# HfTi2SiO8 (Pmmm): finding the right pressure for a target density

Take HfTi2SiO8 (Pmmm). Which pressure gives it a density of 5.852 g/cm³, to within 0.008 g/cm³? We'll find out by running r2SCAN in VASP 6.6.1. We can't pick any setting we like. We can run at 0, 2.5, 5 and 7.5 GPa, and only there.

Start with 0 GPa. It comes out at 5.738 g/cm³. So far the value is too low. We know that pressure raises the density. So the next setting is 5 GPa. It gives 5.852 g/cm³. Close enough to 5.852 g/cm³. We can stop.